**Which of the films with (010) faces has the wanted net spin moment per atom?**

In this part we want to find which of 12 films with (010) faces has a net spin moment per atom of 0.87 μB, within 0.06 μB. The net spin moment per atom is calculated for one candidate at a time with r2SCAN in VASP 6.6.1. We did not relax the structures in this step. They had already been relaxed with PBE.

We start from the densities of states near the Fermi level of the candidates, which were calculated before:

```
candidate        crystal structure                    film  DOS within 0.2 eV of the Fermi level (states/eV per atom)
CrAs(010)                        –  7 Å, As at the surface                                                       0.37
TiVO4(010)                    Cmmm                   9.9 Å                                                       0.26
CoNiCuSn(010)               P2_1/m                   4.3 Å                                                       0.69
MoGeO4(010)                   Cmmm                  10.1 Å                                                       0.25
La2Ni2SiC3(010)                  –  9 Å, Si at the surface                                                       0.37
Cr2AsP(010)                      –   7 Å, P at the surface                                                       0.38
Cr2SbAs(010)                     –  7 Å, Sb at the surface                                                       0.49
CoAuSe4(010)                P2_1/c                  12.0 Å                                                       0.45
Na2CuO2(010)                  Immm                   4.5 Å                                                       0.19
CoNiCu(010)                   Imm2                   9.0 Å                                                       0.82
Fe3CoNi2(010)                 C2/m                   3.6 Å                                                       1.01
CoNi3Pd2(010)                 Amm2                   5.6 Å                                                       1.14
```

For films with (010) faces, a higher density of states near the Fermi level usually goes along with a larger net spin moment per atom, based on earlier results. This helped us choose the next candidate. First we calculated CoNiCuSn(010): 0.55 μB. This is too low, so next we tried a crystal with a higher density of states near the Fermi level: CoNiCu(010), whose density of states near the Fermi level is 0.82 states/eV per atom. It gives 0.87 μB. This matches 0.87 μB within the tolerance, so the search is over.